Which biaxial strain in the (010) plane puts the volume per atom of Ti4CN3 (Pmmm) at 9.57 Å³, within 0.02 Å³? Calculations with PET-MAD-S 1.6 in UPET settle it. Runs are only available at -3, -2, -1 and 0 %.

First run at 0 %, result 9.72 Å³.

The value is too high, and since stretching a crystal usually gives it more volume, the next run uses −1 %. It gives 9.57 Å³. That is close enough, so the search stops after two runs.